Choice of biaxial strain in the (0001) plane for a target mean nearest-neighbour distance of K2GeF6 (P-3m1)

Target: a mean nearest-neighbour distance of 2.053 Å for K2GeF6 (P-3m1), within 0.001 Å. The biaxial strain in the (0001) plane is varied, and each run is calculated with PBEsol in VASP. The available settings are limited to -1.2, 0, +1.2 and +2.4 %.

Starting at 0 %, the result is 2.046 Å.

The current value is too low, and stretching a crystal usually moves its atoms apart. The search therefore moves to +1.2 %, which yields 2.053 Å. The result is within tolerance, which ends the search after two runs.